The aim is to find which of 10 crystals of space group R3 has a band gap of 4.557 eV, within 0.100 eV. The band gap is calculated for one candidate at a time with PBEsol in VASP. Values of formation energy from earlier calculations are available for all candidates and are given below.

\begin{tabular}{lr}
\hline
candidate & formation energy (eV/atom) \\
\hline
V3Al3As8 & 0.108 \\
Na2HfMoO6 & -2.519 \\
Ti2ZnCdO6 & -2.418 \\
TaWMoC3 & -0.233 \\
Ru4SiC3 & 0.401 \\
Y3AlO6 & -3.453 \\
Ce2CdSnO6 & -2.409 \\
KLiTa2Se6 & -0.728 \\
VAl6GaO12 & -2.861 \\
TaWMoAs3 & -0.259 \\
\hline
\end{tabular}

Previous results for crystals of space group R3 show formation energy and band gap varying in opposite directions in most cases, those with a higher formation energy having a smaller band gap. This was used to direct the search.

1. The search begins with Ce2CdSnO6, which gives 0.671 eV.
2. The value falls short of the target. The next candidate therefore has a lower formation energy: Y3AlO6, at -3.453 eV/atom, which gives 4.571 eV.

This crystal is therefore the one sought.